A wanted effective electron mass for BaSrZr2O6 (Amm2) by adjusting the shear strain between [010] and [001]

Sought: the shear strain between [010] and [001] that brings the effective electron mass of BaSrZr2O6 (Amm2) to 0.58 mₑ, within 0.01 mₑ. Each run uses PBEsol in Quantum ESPRESSO. The choice is limited to 0, +1.5, +3 and +4.5 %, since calculations are possible at these settings and at no others.

Starting at 0 %, the result is 0.53 mₑ.

The opening run, at the extreme setting, gave a value below the target. That leaves settings on a single side, and +1.5 % came next, with a result of 0.57 mₑ.

Since the result is within the tolerance, the search ends.